Minimum direct gap of Sc2TeSe2 (single layer) as a function of biaxial strain in its plane

We want the biaxial strain in its plane at which Sc2TeSe2 (single layer) has a minimum direct gap of 1.05 eV, with a tolerance of 0.01 eV. Each run is a PBE calculation in GPAW. Runs can be done at -1.5, -0.75, 0, +0.75 and +1.5 %, and at no other setting.

We start at 0 %. The result is 1.11 eV.

The value is above the target. With only one run we cannot tell which way to move, so we try +1.5 %. The result is 1.17 eV.

A straight line through the last two runs reaches the target at about -1.50 %. The nearest available setting is -1.5 %, and it gives 1.05 eV.

This result is within the tolerance, and the search ends after three runs.